The question taken up next concerns W3SeS5 (Cm): which biaxial strain in the (001) plane gives it a band gap of 1.659 eV, to within 0.020 eV? It is settled by calculations with GFN1-xTB in tblite. Calculations are available at 0, +1, +2 and +3 % and at no other settings.

The search opens with a run at 0 %, which gives 1.696 eV. Too high a value from the first run, made at the end of the available range, leaves only one direction open. The next run therefore uses +2 % and gives 1.366 eV. Bracketed by the runs at 0 % and +2 %, the target is to be sought between these settings. A run at +1 % gives 1.595 eV. The neighbouring settings 0 % and +1 % bracket the target of 1.659 eV, yet neither result lies within the tolerance. The closer of the two is 0 %, with 1.696 eV. A straight line between the two results reaches the target at about +0.4 %.